Searching crystals that contain nitrogen for a target Young's modulus

Among 12 crystals that contain nitrogen, which one comes to a Young's modulus of 58 GPa, within 9 GPa? To find out, PET-MAD-S 1.6 calculations are run in UPET, one crystal at a time.

For each candidate, the formation energy is already available from earlier work. The table lists them.

```
candidate  structure  formation energy (eV/atom)
ScInN2          Pmmn                       -1.07
Ga4P3N           R3m                       -0.37
ZrHfN2           R3m                       -1.66
YScGa2N4        R-3m                       -1.07
ScGaAsN         P3m1                       -1.05
Mg3GaN         Pm-3m                       -0.49
Pb2IN           R-3m                        0.03
La2PN           R-3m                       -1.64
Zr4HfV2N7         Cm                       -1.69
AlGa3P2N2       Cmm2                       -0.48
Zr2TiN3         C2/m                       -1.94
YAlN2         P4/mmm                       -1.24
```

To choose among the candidates, we use what earlier results show for crystals that contain nitrogen: a higher formation energy mostly comes with a lower Young's modulus.

1. The first candidate is AlGa3P2N2, with a Young's modulus of 172 GPa.
2. Since the value lies above the target, we take Pb2IN, whose formation energy is higher at 0.03 eV/atom. Its result is 52 GPa.

That matches the target 58 GPa within the tolerance, and the search ends after two runs.